Calculations with r2SCAN+rVV10, run in VASP, are used to find the pressure that brings the minimum direct gap of Bi2S2O (P4/nmm) to 0.962 eV, allowing 0.010 eV either way. The structures used here come from an earlier relaxation with HSE06+D3, a different method from the one used for the values. Only certain settings are open to the calculations here, namely 0, 2, 4 and 8 GPa.

The first run, at 0 GPa, gives 1.073 eV. The search began at an extreme setting, and the result came out too high. That leaves settings on one side only. Trying 2 GPa next gives 1.028 eV. If the last two results are joined by a straight line, the target lies at about 4.9 GPa. The nearest setting available, 4 GPa, gives 0.990 eV. Since the last step helped but did not reach the target, the following run is further along, at 8 GPa, with a result of 0.941 eV. Neither 4 GPa nor 8 GPa will do, although the target of 0.962 eV sits between their results. These are neighbouring settings, so nothing in between is available. The best that can be offered is 8 GPa, at 0.941 eV, while a linear estimate places the ideal setting near 6.3 GPa.